The task is to find the strain along [11-20] under uniaxial stress that brings the volume per atom of ScZnInO4 (R3m) to 12.282 Å³, within 0.006 Å³. Each run is an LDA calculation in VASP 6.6.1. Runs are available only at -2, -1, 0, +1 and +2 %.

First run: at 0 %, the result is 12.231 Å³. At this point the value is too low. A known fact helps here: stretching a crystal usually gives it more volume. It points the search toward +1 %. The value for +1 % is 12.260 Å³. The last two runs define a straight line. That line hits the target at roughly +1.8 %. The run at +2 %, the nearest setting, gives 12.286 Å³. This meets the target. At +2 %, the value is 12.286 Å³. The search took three runs.

The runs above are summarized in the table below. They appear in the order in which they were made.

| strain (%) | volume per atom (Å³) |
|---|---|
| 0 | 12.231 |
| 1 | 12.260 |
| 2 | 12.286 |